The search is among 9 films that contain nitrogen. The target is an ionisation energy of 5.298 eV, within 0.090 eV. Calculations are made singly, with PBEsol in Quantum ESPRESSO 7.5. Earlier work provides mean nearest-neighbour distance for each candidate, as listed in the following table.

```
candidate        crystal structure    film  mean nearest-neighbour distance (Å)
Y2Sc2InN5(110)                I4mm   4.7 Å                                 2.19
LiSiNO(100)                 Pca2_1   7.8 Å                                 1.69
YSc4N5(110)                 I4/mmm   4.6 Å                                 2.13
AlGaInN3(010)                   Cm   8.1 Å                                 1.90
CaScTlN2(11-20)                R3m   3.4 Å                                 2.06
CsReN2F2(001)                 C2/c  12.2 Å                                 1.99
YN(001)                  rock salt  14.6 Å                                 2.36
ScInN2(110)                 P4/mmm   4.5 Å                                 2.18
Ga2AsN(11-20)                 P3m1   3.6 Å                                 1.98
```

The choice is guided by earlier results for films that contain nitrogen. In these, a larger mean nearest-neighbour distance mostly went with a lower ionisation energy. The first choice is YSc4N5(110), with a result of 3.002 eV. The value is too low. The next candidate, LiSiNO(100), has a smaller mean nearest-neighbour distance (1.69 Å). For it, 6.056 eV is obtained. This is too high. So a crystal with a larger mean nearest-neighbour distance is taken next: AlGaInN3(010), with 1.90 Å. It gives 5.421 eV. The target is placed at a mean nearest-neighbour distance of about 1.94 Å by a straight line. The nearest candidate left is Ga2AsN(11-20), with 1.98 Å. It gives 5.320 eV. The target is met by Ga2AsN(11-20), with 5.320 eV. In all, four runs were made.